## Screening crystals that contain yttrium for a wanted value of the Debye temperature

Out of 14 crystals that contain yttrium we seek one whose Debye temperature is 509.27 K to within 20.00 K, computing the Debye temperature for one candidate at a time with PBEsol in VASP.

The mean atomic mass of each candidate is already known and is listed below.

\begin{tabular}{lrr}
\hline
candidate & structure & mean atomic mass (u) \\
\hline
Y3Sc2InN6 & P-3m1 & 46.3 \\
YSc2InN4 & C2/m & 43.7 \\
YScSiGeO7 & P1 & 31.5 \\
RbYF4 & R-3m & 41.7 \\
YScAl2O6 & P-3m1 & 28.4 \\
YSc5N6 & P4/mmm & 33.1 \\
YO & rock salt & 52.5 \\
Na3LuY2S6 & C2/m & 51.2 \\
Y3Sc2InN6 & P2/m & 46.3 \\
Na2YS2F & Cmmm & 36.3 \\
YTaSe4 & P2/c & 97.6 \\
Y2ScAlO6 & P4/mmm & 34.6 \\
YPb3S4 & Pm-3m & 104.8 \\
Y2PS & P4/mmm & 60.2 \\
\hline
\end{tabular}

In earlier results for crystals that contain yttrium, those with a higher mean atomic mass mostly had a lower Debye temperature. This trend is used to decide which candidate to try next.

The first run is for Y2PS and gives 444.14 K.

The value is too low, so the search turns to a lower mean atomic mass: YO, at 52.5 u, gives 519.55 K.

The deviation is within the tolerance. The crystal sought has therefore been found after two runs.